**Which share of S replaced by Se gives the wanted mean nearest-neighbour distance for ZnS (zinc blende)**

The mean nearest-neighbour distance of ZnS (zinc blende) should come to 2.321 Å, within 0.006 Å. The question is which share of S replaced by Se achieves this. Runs with LDA in CP2K 2026.2 are used to find out. Only 0, 25, 50, 75 and 100 % can be used. Other settings are not available for runs.

First run: at 50 %, the value is 2.339 Å. Too high so far. To find the direction, the next run is at 100 %. The result is 2.420 Å. The last step went the wrong way. The next run is at 25 %, on the other side. It gives 2.319 Å. This is within the tolerance. The search ends.

Below is the full list of runs. The rows follow the order of the calculations.

```
share replaced (%)  mean nearest-neighbour distance (Å)
50                                                2.339
100                                               2.420
25                                                2.319
```